### Identification among crystals of space group Fm-3m of a crystal with a given band gap

The aim is to identify, among 12 crystals of space group Fm-3m, one whose band gap equals 6.573 eV within 0.300 eV. Each candidate is calculated separately in Quantum ESPRESSO using RPBE. The crystal structures had been relaxed with PBEsol before these calculations were performed. For all candidates, the mean atomic mass is available in advance, as shown below.

| candidate | mean atomic mass (u) |
|---|---|
| Sr2MnWO6 | 51.0 |
| Na2LiAlF6 | 19.4 |
| Sr2ZrTiO6 | 41.0 |
| Ba2ZrTiO6 | 51.0 |
| Fe3Pb | 93.7 |
| YSn3 | 111.3 |
| Cs2LiBiBr6 | 96.1 |
| Na2LiTlF6 | 37.1 |
| Na2LiScF6 | 21.2 |
| Ba2HfTiO6 | 59.7 |
| GaFe3 | 59.3 |
| Ba2MnWO6 | 60.9 |

For crystals of space group Fm-3m, previous results show a tendency for the band gap to be smaller where the mean atomic mass is higher. This is used to guide the search.

1. For the first candidate, Na2LiTlF6, the calculation yields 3.584 eV.
2. Too low. The search turns to Na2LiAlF6, whose mean atomic mass of 19.4 u is lower, and finds 7.126 eV.
3. Linear estimation from the two latest results points to a mean atomic mass near 22.2 u. The remaining candidate closest to this is Na2LiScF6 (21.2 u), for which the result is 6.566 eV.

This is close enough to the target of 6.573 eV, and the search concludes with this crystal after three runs.